### Screening of crystals of space group I-42m that contain selenium for a target band gap

A search is made among 10 crystals of space group I-42m that contain selenium for a band gap of 0.82 eV, within 0.06 eV. One candidate at a time is calculated, with PBE in GPAW 26.7.0. Values of volume per atom from earlier calculations are given for each candidate in the table below.

| candidate | volume per atom (Å³) |
|---|---|
| Zn2AlCuSe4 | 22.94 |
| Rb3SbSe4 | 48.59 |
| Rb3TaSe4 | 46.92 |
| BaZrAl2Se6 | 23.85 |
| Cu3AsSe4 | 22.31 |
| Ga2NiSe4 | 24.36 |
| Ag3AsSe4 | 26.90 |
| Au3AsSe4 | 26.64 |
| GaHgSe2 | 25.78 |
| Ca2GaCuSe4 | 28.84 |

Earlier results for crystals of space group I-42m that contain selenium show that those with a larger volume per atom mostly have a larger band gap. This was used to guide the choice. First candidate: Ag3AsSe4. Result: 0.00 eV. To bring the result up, Rb3TaSe4 is calculated next, with a larger volume per atom of 46.92 Å³. It gives 2.33 eV. Since the last value exceeds the target, a candidate with a smaller volume per atom is chosen. Ca2GaCuSe4 (28.84 Å³) gives 0.79 eV. This crystal matches the target, so the search is stopped. Total: three runs.